# Finding the biaxial strain in the (001) plane that gives CdS (zinc blende) a chosen volume per atom

At which biaxial strain in the (001) plane does the volume per atom of CdS (zinc blende) reach 24.636 Å³, within 0.020 Å³? Calculations with PBEsol in VASP answer the question. Calculations are available only at -1.2, 0, +1.2 and +2.4 %.

At 0 %, the first calculation gives 24.806 Å³. The value found up to this point is too high. Stretching a crystal usually gives it more volume, so the search moves to -1.2 %, where the result is 24.639 Å³. Since the value is now within the tolerance, no further runs are needed. The search took two runs in all.